At which biaxial strain in the (0001) plane does the density of Ga6AsN5 (P31m) reach 5.733 g/cm³, within 0.009 g/cm³? Calculations with SevenNet-0 in SevenNet answer this. Runs can only be done at -0.8, 0, +0.8 and +1.6 %. Nothing in between is available.

The search begins at -0.8 %, with a result of 5.847 g/cm³. The value so far is too high. Since stretching a crystal usually lowers its density, the next run moves to +0.8 %, which gives 5.728 g/cm³. With 5.728 g/cm³ at +0.8 %, the target is reached. Between the runs, interpolation gives about +0.733 % as the point of exactly 5.733 g/cm³.